### Matching a desired band gap within a set of crystals of four elements

We look for a crystal among 14 crystals of four elements whose band gap is 2.58 eV, to within 0.10 eV. Each candidate is calculated in turn with LDA, using GPAW 26.7.0. These calculations start from structures that had previously been relaxed with PBEsol. The following table lists the candidates together with their known mean atomic mass.

| candidate | structure | mean atomic mass (u) |
|---|---|---|
| Zr2HfVS8 | C222 | 55.70 |
| ZrHf2SnO8 | Pmmm | 57.91 |
| Bi2Sb2P3Br3 | Cm | 99.41 |
| AlGaInSb3 | P3m1 | 96.13 |
| Be3Cd3SeS5 | P3m1 | 50.29 |
| BaPbS2O6 | P2_1/m | 50.46 |
| Ba2TiSnO6 | P4mm | 53.72 |
| Ba2TaAlO6 | P4/mmm | 57.86 |
| Cs2Pb2H3Br3 | Pmm2 | 92.30 |
| LaPt2GePb | Pmm2 | 161.78 |
| BaSrHf2O6 | I-42m | 67.79 |
| Ti2TaNbRu4 | P4/mmm | 96.73 |
| Zn2BeHgTe4 | C2 | 106.35 |
| LiLaCdP2 | Pmmm | 64.04 |

For crystals of four elements, previous results indicate that the band gap is mostly smaller where the mean atomic mass is higher. This trend is used to choose candidates.

The first candidate is ZrHf2SnO8, and its band gap comes out as 2.33 eV. Since the value is too low, the next candidate is Ba2TiSnO6, with a lower mean atomic mass of 53.72 u. Its result is 2.51 eV. Ba2TiSnO6 meets the target with 2.51 eV.